Target: a formation energy of −2.5891 eV/atom, within 0.1000 eV/atom. Candidates: 16 crystals that contain germanium. Method: PBEsol in VASP 6.6.1, one calculation per candidate. The mean atomic mass of each candidate is already known and is listed below.

| candidate | structure | mean atomic mass (u) |
|---|---|---|
| EuIrGe3 | I4mm | 112.41 |
| Si3GeO8 | P3 | 23.74 |
| ZrGeO4 | P2_1/c | 37.98 |
| NiPdGe2 | Pmc2_1 | 77.59 |
| GeBi2Te4 | I-4m2 | 143.00 |
| TaVSi2Ge2 | C2 | 72.22 |
| LaNbGe3 | P6_3/mmc | 89.94 |
| SiGe2SnO8 | P3m1 | 35.00 |
| MnAg2GeSe4 | I-42m | 82.40 |
| TiTaGe2O6 | P4/mmm | 47.01 |
| CsKGe2Cl6 | P4/mmm | 53.00 |
| TiSiGe | F222 | 49.53 |
| AlCo2Ge2 | P-3m1 | 58.02 |
| InAgGe2O6 | R-3 | 46.39 |
| ZrSi3Ge2C2 | Pmm2 | 43.10 |
| ZnCu2GeTe4 | Ama2 | 96.94 |

Previous results for crystals that contain germanium point to a simple pattern. Where the mean atomic mass is higher, the formation energy is mostly higher as well, and the search follows that.

Candidate one is EuIrGe3, and it gives −0.6671 eV/atom.

Above target. Next is ZrSi3Ge2C2, chosen for its lower mean atomic mass (43.10 u), and it gives 0.1378 eV/atom.

Against the rule of thumb, ZrSi3Ge2C2 took the result further from the target. Clearly mean atomic mass is not the whole story, and we continue. With the value above the target, Si3GeO8 is chosen for its lower mean atomic mass of 23.74 u. It yields −2.5705 eV/atom.

This is the crystal we were looking for, found after three runs.